Looking through point defects in crystals that contain cadmium for the right change in volume per atom

This search goes through 10 point defects in crystals that contain cadmium looking for a change in volume per atom of 2.12 %, within 0.20 %. We run HSE06 in VASP 6.6.1 on one candidate at a time. Earlier calculations already give the distance to the site's neighbours of each candidate, listed below.

```
candidate    crystal structure                      defect  mean distance to neighbours (Å)
CdAs2                   I4_122                      25% Bi                            2.873
CdTe                  wurtzite  Sn-doped, cell of 36 atoms                            3.062
CdSiP2                   I-42d                      25% Zn                            2.439
CdS                zinc blende                      3.7% I                            2.971
CdSe                  wurtzite                    5.56% Be                            2.304
CdGeAs2                  I-42d  Bi-doped, cell of 40 atoms                            2.737
ZnCdSn2As4                 I-4  In-doped, cell of 40 atoms                            2.650
CdCuAgSiTe4                I-4  Au-doped, cell of 40 atoms                            2.753
AlCdAsSe                   R3m  Hg-doped, cell of 28 atoms                            2.665
Cd4Te3S                   Pmm2  Cl-doped, cell of 32 atoms                            2.887
```

Previous calculations on point defects in crystals that contain cadmium show a pattern: where the distance to the site's neighbours is larger, the change in volume per atom is mostly larger as well. This steers our choice.

First up is Au-doped CdCuAgSiTe4, with a change in volume per atom of -1.50 %. That is too low, so we moved to a crystal with a larger distance to the site's neighbours: CdS with 3.7% I, at 2.971 Å. It gives 2.07 %. This crystal meets the target of 2.12 %, which completes the search.